Target: a surface energy of 0.46 J/m², within 0.04 J/m², among 12 films with (11-20) faces. Each candidate is calculated in turn using SevenNet-l3i5+D3(BJ) in SevenNet 0.13.0.

Earlier calculations give the following mean nearest-neighbour distance for each candidate.

| candidate | crystal structure | film | mean nearest-neighbour distance (Å) |
|---|---|---|---|
| Sr2NF(11-20) | R-3m | 7.6 Å | 2.433 |
| MgCdSeS(11-20) | R3m | 4.2 Å | 2.445 |
| Zn4Se3S(11-20) | R3m | 9.8 Å | 2.377 |
| Al2In3As3P2(11-20) | R3m | 8.3 Å | 2.469 |
| In3SbAs2(11-20) | P3m1 | 6.6 Å | 2.690 |
| GaInS3(11-20) | R3c | 12.7 Å | 2.306 |
| ZrZnO3(11-20) | R3c | 5.3 Å | 1.975 |
| CdS(11-20) | wurtzite | 4.2 Å | 2.473 |
| GaAlAs2(11-20) | P3m1 | 8.0 Å | 2.435 |
| KBiS2(11-20) | R-3m | 8.2 Å | 2.729 |
| MgGeN2(11-20) | P3m1 | 8.0 Å | 1.871 |
| AlCuNCl(11-20) | P3m1 | 8.1 Å | 1.971 |

Earlier results suggest that, within films with (11-20) faces, the surface energy is mostly lower where the mean nearest-neighbour distance is larger. This informs the next choice.

Candidate one is AlCuNCl(11-20): 1.10 J/m².

Too high, so the search moves to a larger mean nearest-neighbour distance and takes Sr2NF(11-20), with 2.433 Å. The result is 1.07 J/m².

Above target. Next is KBiS2(11-20), whose mean nearest-neighbour distance is larger, at 2.729 Å. It returns 0.46 J/m².

That matches the target of 0.46 J/m² within the tolerance, so this is the crystal looked for, found after three runs.